### Search among point defects in crystals that contain arsenic for a crystal with a prescribed change in volume per atom

It was to be determined which of 11 point defects in crystals that contain arsenic has a change in volume per atom of 1.0 % within 0.1 %. Candidates were calculated one after the other using the unnamed plane-wave code at the r2SCAN+D4 level. Values of distance to the site's neighbours from earlier calculations are collected below for all candidates.

```
candidate	crystal structure	defect	mean distance to neighbours (Å)
AlGaBAs3	P3m1	In-doped, cell of 54 atoms	2.53
Al2In2SbAs3	Pmm2	Te-doped, cell of 32 atoms	2.81
Mg2BiAsO6	Cmcm	S-doped, cell of 40 atoms	2.48
AlIn4As2P3	R3m	S-doped, cell of 30 atoms	2.63
Ag3AsS4	Pmn2_1	Br-doped, cell of 32 atoms	2.78
Mg2Si2AsP3	C2	16.7% S	2.49
Al4Ga2As3P3	P3m1	Be-doped, cell of 48 atoms	2.25
Ga2CuAsSe2	I-4m2	Br-doped, cell of 30 atoms	2.66
Al4SbAs2P	P-42m	Si-doped, cell of 64 atoms	2.45
In3AsP2	P3m1	Sb-doped, cell of 24 atoms	2.75
AlGa2SbAs2	P3m1	12.5% Zn	2.52
```

Since, for point defects in crystals that contain arsenic, a larger distance to the site's neighbours has mostly been accompanied by a larger change in volume per atom in earlier results, candidates are chosen with this in view.

A first calculation for Te-doped Al2In2SbAs3 gave 2.2 %. A result above the target was obtained, so Br-doped Ga2CuAsSe2 was selected, having a smaller distance to the site's neighbours of 2.66 Å. The calculation gave 2.0 %. Since the last result was too high, a candidate with a smaller distance to the site's neighbours was taken. For In-doped AlGaBAs3 (2.53 Å), 1.0 % was obtained. The target of 1.0 % is thus met within the tolerance, and the search is concluded after three runs.